Which of 9 sulfur-doped crystals that contain oxygen has a gap between filled and empty levels of 2.322 eV, within 0.100 eV? The gap between filled and empty levels is calculated for one candidate at a time with r2SCAN+rVV10 in the unnamed code. Known distances to the site's neighbours from earlier calculations, one per candidate:

| candidate | crystal structure | defect | mean distance to neighbours (Å) |
|---|---|---|---|
| Sr3Ti2O7 | I4/mmm | S-doped, cell of 48 atoms | 2.3215 |
| Ca2SiO4 | I4/mmm | S-doped, cell of 35 atoms | 2.1534 |
| YVO4 | I4_1/a | S-doped, cell of 24 atoms | 2.1404 |
| CaV2O6 | C2/m | S-doped, cell of 54 atoms | 2.0623 |
| Y3BiO3 | C2/m | S-doped, cell of 28 atoms | 2.6788 |
| Te6Br2O11 | Cmcm | S-doped, cell of 38 atoms | 3.5065 |
| Ba2In2O5 | Ima2 | S-doped, cell of 36 atoms | 2.4190 |
| Mg2VO3 | Immm | S-doped, cell of 36 atoms | 2.2995 |
| Ba2ZrO4 | I4/mmm | S-doped, cell of 35 atoms | 2.4604 |

The choice follows a trend from earlier results for sulfur-doped crystals that contain oxygen: where the distance to the site's neighbours is larger, the gap between filled and empty levels is mostly smaller.

We begin with S-doped YVO4. Its gap between filled and empty levels comes out as 1.872 eV. To raise the value, the next choice has a smaller distance to the site's neighbours: S-doped CaV2O6, with 2.0623 Å, giving 2.281 eV. That matches the target of 2.322 eV, and the search among the crystals stops here.